**Finding the strain along [110] under uniaxial stress that gives Li2AlRh (F-43m) a chosen Fermi velocity**

PBEsol calculations in Quantum ESPRESSO 7.5 are used to find the strain along [110] under uniaxial stress at which the Fermi velocity of Li2AlRh (F-43m) equals 7.729 ×10⁵ m/s to within 0.010 ×10⁵ m/s. Runs are available at 0, +1.2, +2.4 and +3.6 % and at no other settings.

At 0 %, the starting point, the calculation yields 7.895 ×10⁵ m/s.

With the first run at a limit of the range and its value too high, the remaining choices all lie on one side. The run at +1.2 % yields 7.825 ×10⁵ m/s.

From the last two results, a linear estimate places the target at roughly +2.8 %. The run at +2.4 %, the nearest available setting, yields 7.725 ×10⁵ m/s.

This is within the tolerance, so the search is complete.